Target: a density of 3.018 g/cm³ for GaAlP2 (P-4m2), within 0.070 g/cm³. Setting varied: share of P replaced by As. Method: GFN1-xTB in tblite. Only the settings 0, 25, 50, 75 and 100 % can be used here, so any value in between has to be judged from these runs.

At 25 %, the result is 3.406 g/cm³.

That is too high, and a single run does not tell us which way to move. A second run at 0 % gives 3.004 g/cm³.

That meets the target within the tolerance, which ends the search after two runs.